This search sought the share of Br replaced by Cl giving Zn2PBr (P3m1) a lattice parameter a of 3.9497 Å, within 0.0020 Å. All runs used r2SCAN+D4+SOC with the unnamed code. Runs were possible only at 0, 33.3, 66.7 and 100 %.

The first run, at 100 %, gave 3.9394 Å. Since the opening run sat at the edge of the available settings and came out too low, only one direction was left to search. 66.7 % followed and returned 3.9487 Å. That met the target of 3.9497 Å within the tolerance, which closed the search.